**Screening crystals that contain phosphorus for a target Fermi velocity**

We ask which of 10 crystals that contain phosphorus has a Fermi velocity of 8.883 ×10⁵ m/s, within 0.300 ×10⁵ m/s, and calculate the Fermi velocity one candidate at a time with PBEsol in Elk 10.4.9. A relaxation with r2SCAN precedes these calculations and fixes the structures.

For every candidate, we know the mean atomic mass in advance, as the table shows.

| candidate | structure | mean atomic mass (u) |
|---|---|---|
| B2PN | P-3m1 | 16.65 |
| BP | NiAs type | 20.89 |
| WP | WC type | 107.41 |
| Al2PN | P-3m1 | 24.74 |
| WP | NiAs type | 107.41 |
| BP | rock salt | 20.89 |
| InBSbP | P3m1 | 69.59 |
| AlP | R-3m | 28.98 |
| ZnHgP | half-Heusler | 98.98 |
| BP | WC type | 20.89 |

Earlier results for crystals that contain phosphorus show that those with a higher mean atomic mass mostly have a lower Fermi velocity. This guides the choice of candidates.

The search starts with AlP and yields 14.154 ×10⁵ m/s.

Too high. The next candidate, WP (WC type), has a higher mean atomic mass (107.41 u) and yields 6.684 ×10⁵ m/s.

Too low. The next candidate, InBSbP, has a lower mean atomic mass (69.59 u) and yields 7.189 ×10⁵ m/s.

The search rule, applied to the results so far, puts the mean atomic mass of the wanted crystal between 28.98 u and 69.59 u. No remaining candidate has a mean atomic mass in that window, so the screening stops here. The nearest value comes from InBSbP, with 7.189 ×10⁵ m/s.